I looked for the biaxial strain in the (100) plane at which the volume per atom of Ni5Ge3 (C2/c) comes to 11.774 Å³, within 0.020 Å³, using PET-MAD-S 1.6 in UPET. The available settings for runs are -3, -2, -1 and 0 %, and no others.

Run one, at -2 %: 11.889 Å³.

The value so far is too high. Since stretching a crystal usually gives it more volume, the next run was -3 %, which gave 11.787 Å³.

That is close enough to 11.774 Å³, so no further runs are needed.